We looked for the share of Rb replaced by Cs at which the volume per atom of RbI (rock salt) comes to 50.554 Å³, give or take 0.400 Å³. All runs were done with PET-OMAD-S in UPET. Runs exist for 0, 25, 50, 75 and 100 % and for no other settings.

The first run, at 75 %, gives 54.000 Å³. The target is lower than that, but one point isn't enough to know which way to go. A run at 100 % gives 55.551 Å³. A straight line through the last two runs reaches the target at about 19 %. The nearest available setting is 25 %, which gives 50.506 Å³. It is within the tolerance, so the search is done after three runs.